Locating the pressure at which Pb (fcc) attains a target Poisson's ratio

At which pressure does Pb (fcc) attain a Poisson's ratio of 0.4031 (tolerance 0.0004)? This is addressed with PET-OMAD-S calculations performed in UPET. Calculations are available only at the following settings: 0, 1, 2 and 4 GPa.

An initial run at 1 GPa gives 0.4040.

Too high. To determine the trend, a second run is made at 0 GPa, yielding 0.4029.

This agrees with the target within the tolerance. The search ends after two runs.